# The mean nearest-neighbour distance of AlIn2N3 (P-3m1) as a function of strain along [0001] under uniaxial stress

We want to find the strain along [0001] under uniaxial stress at which AlIn2N3 (P-3m1) has a mean nearest-neighbour distance of 2.205 Å, to within 0.001 Å. The calculations use PET-MAD-S 1.6 in UPET. Calculations can be done at -2.4, -1.2, 0, +1.2 and +2.4 % and at no other settings.

A first run at 0 % comes out at 2.200 Å. We are too low at the moment. Recall that stretching a crystal usually moves its atoms apart. Following that, we try +2.4 % next, which gives 2.211 Å.

From a linear estimate, the target should lie near +1.1 %. The closest setting available is +1.2 %, giving 2.205 Å. This is within the tolerance, and no further runs are needed.